At which pressure does the mean nearest-neighbour distance of Ga2TeSe (P-6m2) come to 2.501 Å? The tolerance is 0.002 Å. Runs are done with PBE+D3(BJ) in VASP. The available settings are 0, 1, 2, 3 and 4 GPa. No others can be run.

Run 1, at 0 GPa: 2.512 Å. Pressure usually brings the atoms closer together. The value so far is too high. So 2 GPa is tried next. It gives 2.489 Å. The last two points on a straight line give about 1.0 GPa for the target. The run goes to 1 GPa, the nearest option, and gives 2.500 Å. The target was 2.501 Å. This result is within the tolerance. No further runs are needed.